We seek, among 11 crystals of four elements, a crystal whose formation energy equals -1.11 eV/atom to within 0.10 eV/atom, calculating the formation energy of each candidate in turn with VASP using r2SCAN+rVV10. The table below lists the volume per atom of each candidate, taken from earlier calculations.

```
candidate	structure	volume per atom (Å³)
HfPtTe2Se2	P3m1	26.3
ScGeBi3S7	P3m1	24.0
ScGeSbSe4	R3m	25.1
Mg3Bi2S2Cl8	C2/m	24.2
In6Sn3Te11Se	Cm	31.1
Sr2ZnWO6	Fm-3m	12.5
Mg2Ge2Te3Se3	Cm	26.8
HfCo2MoSi2	Pmn2_1	13.1
Na2TaNbO6	R3	11.9
SrZr2PbO6	P4/mmm	14.2
ZnCdPbO3	P4mm	15.8
```

Earlier results for crystals of four elements point to a common trend: where the volume per atom is larger, the formation energy is mostly higher as well. This relation guided the choice of candidates.

The first candidate is ScGeSbSe4, whose formation energy comes out as -0.82 eV/atom.

Too high a result leads next to ScGeBi3S7, whose volume per atom of 24.0 Å³ is smaller, and the calculation gives -0.77 eV/atom.

The result for ScGeBi3S7 has moved away from the target, contrary to the rule of thumb, so the volume per atom is evidently not all that matters. Because the last value is too high, ZnCdPbO3 is chosen next for its smaller volume per atom of 15.8 Å³, yielding -1.11 eV/atom.

This value matches the target of -1.11 eV/atom within the tolerance, so this crystal is the one sought.